Finding the biaxial strain in the (001) plane that gives Na2Li4HgPb (P4/mmm) a chosen volume per atom

This part searches for a value of the biaxial strain in the (001) plane that brings the volume per atom of Na2Li4HgPb (P4/mmm) to 20.702 Å³. Results within 0.030 Å³ count as a match. The method is PBEsol, and the program is VASP. Results can be computed for -0.8, 0, +0.8 and +1.6 %, but not for any other setting.

The first run, at 0 %, gives 20.495 Å³.

So far the result is too low. Since stretching a crystal usually gives it more volume, the next setting should be +0.8 %. The run with +0.8 % gives 20.704 Å³.

This value is close enough to 20.702 Å³. No further runs are needed.